Progress report: strain along [001] under uniaxial stress and the band gap of Al3InSbP3 (Pmm2)

For Al3InSbP3 (Pmm2), I want to know at which strain along [001] under uniaxial stress the band gap equals 1.55 eV to within 0.01 eV. I run VASP with G0W0@PBE at a series of settings to find out. Before these calculations, the structures had been relaxed with r2SCAN. My runs are restricted to -1, 0, +1 and +2 %.

At +1 % I get 1.45 eV. That is too low, but from one run I cannot yet say which way the setting should change. A second run at 0 % gives 1.50 eV. From a straight line through the two most recent points, the target should be near -1.0 %. Running at -1 %, the closest available setting, gives 1.55 eV. With that, the target of 1.55 eV is met within the tolerance, after three runs in total.

I have collected every run mentioned above in the following table, in the order in which I made them.

| strain (%) | band gap (eV) |
|---|---|
| 1 | 1.45 |
| 0 | 1.50 |
| -1 | 1.55 |